Which of 13 crystals of space group P3m1 has a shear modulus of 40.27 GPa, within 1.00 GPa? We calculated the shear modulus one candidate at a time with r2SCAN in GPAW 26.7.0. From earlier calculations, the candidates have the following values of formation energy.

| candidate | formation energy (eV/atom) |
|---|---|
| ZnCdHgS3 | -0.6581 |
| ZnHgSe2 | -0.5303 |
| GaInAs2 | -0.3873 |
| Al2SbAs | -0.4066 |
| MgSnPbTe3 | -0.5574 |
| AlInAs2 | -0.4849 |
| Zn2Hg2SeS3 | -0.5626 |
| AlIn2Sb3 | -0.2456 |
| ZnCdHgSe3 | -0.5987 |
| MgCdHgTe3 | -0.6091 |
| AlGaInSb3 | -0.2395 |
| ZnCdHgTe3 | -0.4301 |
| Si3Sn | 0.1506 |

For crystals of space group P3m1, earlier results show a higher shear modulus mostly where the formation energy is higher, so this trend guides the search.

We started with ZnCdHgSe3, which gives 17.40 GPa. Since the result is too low, we chose AlGaInSb3, whose formation energy is higher at -0.2395 eV/atom, and obtained 29.02 GPa. Joining the last two results by a straight line suggests a formation energy of roughly 0.1083 eV/atom. The closest remaining candidate is Si3Sn, at 0.1506 eV/atom, which yields 52.29 GPa. Taken together, the results so far and the rule guiding the search place the wanted crystal at a formation energy between -0.2395 eV/atom and 0.1506 eV/atom, but none of the remaining untried candidates falls in that range. The closest result was that of AlGaInSb3, at 29.02 GPa, so the search ends here after three runs without a match.